This report follows a search among 10 films that contain aluminium. The target is an ionisation energy of 5.38 eV within 0.04 eV, and we calculate each candidate with WC in SIESTA 5.4.2. These calculations start from structures that we relax beforehand with PBE. For each candidate, the band gap is already known from earlier calculations:

| candidate | crystal structure | film | band gap (eV) |
|---|---|---|---|
| AlGaInP3(010) | Cm | 4.0 Å | 2.03 |
| YSc3Al2In3N9(010) | – | 7 Å, Al at the surface | 0.75 |
| AlGa2P3(11-20) | P3m1 | 5.8 Å | 0.47 |
| GaAlP2(11-20) | R3m | 11.7 Å | 1.12 |
| ZnAlInO4(11-20) | R3m | 4.9 Å | 1.25 |
| Ga3AlN4(010) | Cm | 4.8 Å | 1.39 |
| AlBSbAs(11-20) | R3m | 3.9 Å | 1.17 |
| Al2In3As2P3(11-20) | R3m | 6.2 Å | 0.58 |
| BaAl2Si2(010) | Pnma | 8.5 Å | 0.42 |
| GaAlAs2(11-20) | R3m | 10.2 Å | 0.83 |

The choice follows a trend from earlier results for films that contain aluminium: where the band gap is larger, the ionisation energy is mostly higher. Our first calculation, for GaAlAs2(11-20), yields an ionisation energy of 5.09 eV. The last value lies below the target, so the next candidate needs a larger band gap. We choose GaAlP2(11-20) (1.12 eV), which gives 5.36 eV. The result identifies this crystal as the one sought, which completes the search.